# Tuning the mean nearest-neighbour distance of C (diamond) by shear strain between [001] and [110]

The search concerns C (diamond) and asks which shear strain between [001] and [110] brings its mean nearest-neighbour distance to 1.5321 Å, within 0.0010 Å. The answer is obtained from PBEsol calculations in the unnamed plane-wave code. Calculations are available only at 0, +1.12, +2.25 and +3.38 %.

Initially, a run is made at 0 %. It returns 1.5388 Å. A value that is too high at the very edge of the range leaves only one direction open. Accordingly, +2.25 % is tried next, with a result of 1.5246 Å. On a linear estimate from the last two points, the target would be met at about +1.1 %. A run at +1.12 %, the nearest setting available, gives 1.5317 Å. This satisfies the tolerance. The search therefore ends, having required three runs in total.